This section looks for a crystal among 13 crystals that contain aluminium whose formation energy is −0.967 eV/atom, within 0.100 eV/atom. Candidates are calculated one after another with LDA in CP2K. Listed below is the volume per atom of the candidates, as found in earlier calculations.

| candidate | structure | volume per atom (Å³) |
|---|---|---|
| AlPO4 | P6_422 | 14.0 |
| Al4C3 | R-3m | 11.1 |
| AlGa2BP4 | R3m | 17.7 |
| Al3In2BN6 | Cm | 10.9 |
| AlB2P3 | Fmm2 | 18.2 |
| AlGa5Sb6 | Pm | 27.9 |
| Al4SiSnO10 | Amm2 | 9.9 |
| AlGa2As2N | P3m1 | 18.0 |
| AlGa2InO6 | R3 | 9.9 |
| Al2Ga3InP6 | P3m1 | 20.6 |
| Al2Ga4SbAs4P | C2 | 22.7 |
| Al4Se3S | Cm | 23.2 |
| Al2Ga3P2N3 | R3m | 14.2 |

The choice of candidates follows a pattern seen in earlier results for crystals that contain aluminium: a larger volume per atom mostly comes with a higher formation energy.

A first calculation for Al2Ga4SbAs4P yields a formation energy of −0.353 eV/atom. Too high. The search turns to AlB2P3, whose volume per atom of 18.2 Å³ is smaller, and finds 0.161 eV/atom. This does not fit the rule of thumb: the result for AlB2P3 is further from the target, showing that volume per atom alone does not settle it. The search continues. Since the value is above the target, a candidate with a smaller volume per atom is chosen: Al4C3, at 11.1 Å³. Its result is −0.109 eV/atom. That is too high, so a crystal with a smaller volume per atom comes next: Al4SiSnO10, with 9.9 Å³. It gives −2.947 eV/atom. The last two results, joined by a straight line, point to a volume per atom near 10.7 Å³. Next is Al3In2BN6, whose volume per atom of 10.9 Å³ is the closest remaining. The result is −0.997 eV/atom. With this result, the search has found its crystal.